Which biaxial strain in the (0001) plane gives Ni4Si3Ge (R3) a density of 6.882 g/cm³, within 0.010 g/cm³? We find out by calculation with PBEsol in GPAW 26.7.0. Runs are available only at -2.4, -1.2, 0, +1.2 and +2.4 %.

At 0 %, the first run yields 7.021 g/cm³. So far the value is too high. We know that stretching a crystal usually lowers its density. The search therefore moves to +1.2 %. The result is 6.946 g/cm³. Fitting a straight line to the last two runs gives about +2.2 %. So the next run is at +2.4 %. It gives 6.877 g/cm³. The target was 6.882 g/cm³. This result lies within the tolerance, so we stop after three runs.